I wanted one of 12 crystals that contain rubidium with a minimum direct gap of 1.75 eV, within 0.20 eV. The candidates were calculated one by one with WC in GPAW. The atomic positions and cells were relaxed with PBE first, and the calculations here were run on those structures.

Known mean atomic mass for all candidates:

| candidate | structure | mean atomic mass (u) |
|---|---|---|
| RbLiNb2O6 | R32 | 37 |
| CsRbGeF6 | P3m1 | 45 |
| RbHg2BO3F2 | R32 | 65 |
| Rb3NaLi4S4 | P-43m | 36 |
| Rb3NbO8 | I-42m | 40 |
| RbBe2BO3F2 | R32 | 22 |
| RbKGeF6 | P3m1 | 35 |
| RbAgGeF6 | P3m1 | 42 |
| RbFeTe2 | C2/c | 99 |
| RbNaGeF6 | P3m1 | 33 |
| RbLiNb2O6 | R3 | 37 |
| RbLiTa2O6 | Amm2 | 55 |

Looking at earlier results for crystals that contain rubidium, those with a higher mean atomic mass tend to have a smaller minimum direct gap. I used that to pick candidates.

The first candidate is RbLiNb2O6 (R3), and its minimum direct gap comes out at 3.97 eV.

That's too high, so next is a crystal with a higher mean atomic mass: RbLiTa2O6, at 55 u. It gives 2.82 eV.

A straight line through the last two results puts the target at a mean atomic mass of about 72 u. Of the candidates left, RbHg2BO3F2 is closest (65 u), and it gives 1.81 eV.

This one meets the target of 1.75 eV, so the search ends here after three runs.